# Selecting from films with (11-20) faces by electron affinity

Using PBE+D3(BJ) in VASP, we calculate the electron affinity of one candidate after another from 11 films with (11-20) faces until one comes within 0.04 eV of 4.12 eV. The geometries were not relaxed with the method used here but beforehand with r2SCAN. Earlier calculations give the band gap for every candidate, as set out in the following table.

\begin{tabular}{lrrr}
\hline
candidate & crystal structure & film & band gap (eV) \\
\hline
Ga2BAs3(11-20) & P3m1 & 7.7 Å & 0.8 \\
MgZnSe2(11-20) & P3m1 & 10.4 Å & 2.3 \\
KSrCO3F(11-20) & P-6m2 & 13.1 Å & 3.6 \\
Al4GaSb5(11-20) & R3m & 8.7 Å & 0.8 \\
GaInAs2(11-20) & R3m & 8.3 Å & 1.0 \\
AlGa2InSb4(11-20) & R3m & 11.0 Å & 0.6 \\
InN(11-20) & wurtzite & 5.4 Å & 0.4 \\
Al5SbAs3P(11-20) & R3m & 8.1 Å & 1.0 \\
Al4Sb3As(11-20) & R3m & 8.5 Å & 0.9 \\
AlInSbP(11-20) & R3m & 6.5 Å & 0.5 \\
Hg3TeS2(11-20) & P3m1 & 8.8 Å & 0.8 \\
\hline
\end{tabular}

The choice is guided by earlier results for films with (11-20) faces, in which those with a larger band gap mostly have a smaller electron affinity.

First, KSrCO3F(11-20) is calculated, giving 1.80 eV. The result is below the target. We therefore move to a smaller band gap and take Ga2BAs3(11-20) (0.8 eV), which gives 4.21 eV. The last two results, taken on a straight line, point to a band gap of about 0.9 eV. We therefore take Al4Sb3As(11-20), whose band gap of 0.9 eV is nearest, and obtain 4.10 eV. That matches the target, 4.12 eV, and the search ends here.